The question is which of 13 crystals of space group P3m1 has a maximum zone-centre phonon frequency without LO shift of 676 cm⁻¹, within 20 cm⁻¹. The maximum zone-centre phonon frequency without LO shift is calculated one candidate at a time with r2SCAN in the unnamed plane-wave code. The known mean atomic mass of each candidate is given in the following table.

```
candidate     mean atomic mass (u)
GaAgO2                          52
ZnCd2Se3                        88
AlGaAsN                         46
ZnCd3S4                         66
Al6SbP5                         37
YAl3Ga2N6                       33
Si11Ge                          32
TaNbMoP3                        77
MgCd5Se3S3                      77
InBPN                           43
Ga2In4Sb3As3                    99
AlGaIn2Sb4                     102
Cd2HgSe3                       110
```

Within crystals of space group P3m1, the mean atomic masses and maximum zone-centre phonon frequencies without LO shift from earlier results mostly move in opposite directions. A higher mean atomic mass thus points to a lower maximum zone-centre phonon frequency without LO shift. This guides which candidate is tried next.

The first candidate is Cd2HgSe3. Its maximum zone-centre phonon frequency without LO shift comes out as 188 cm⁻¹. The target is higher than this result. A candidate with a lower mean atomic mass is therefore chosen. AlGaAsN, at 46 u, gives 676 cm⁻¹. This is the crystal that was looked for. No further candidates need to be checked.